Among 13 crystals that contain carbon, the search is for a crystal with a band gap of 2.0 eV, allowing 0.2 eV. Each candidate's band gap is computed in turn with HSE06@PBE in GPAW 26.7.0. Before these calculations, the structures were relaxed with a different method, PBEsol. As a guide, the following table gives the mean atomic mass of each crystal, already known.

| candidate | structure | mean atomic mass (u) |
|---|---|---|
| GeSnC2 | P-4m2 | 54 |
| Li2CS3 | C2/c | 20 |
| Na2PdC2 | P-3m1 | 35 |
| HfC | P3m1 | 95 |
| NaLiCO3 | C2/m | 15 |
| GeSiC2 | P-4m2 | 31 |
| CdCN2 | R-3m | 38 |
| SnC3O8 | C2 | 24 |
| SiCO4 | Cmmm | 17 |
| Si3GeC4 | P3m1 | 26 |
| SrC2N2O2 | C2/c | 25 |
| Ge2CO6 | C2 | 28 |
| LiAgCO3 | P2_1/c | 29 |

Among crystals that contain carbon, previous calculations indicate that a higher mean atomic mass usually goes with a smaller band gap. This trend informs which candidate to examine next.

1. The search starts with HfC, which gives 1.4 eV.
2. The last result lies below the target, which points to a crystal with a lower mean atomic mass. GeSnC2, at 54 u, produces 2.1 eV.

This is the crystal the search was meant to find, and it took two runs to reach it.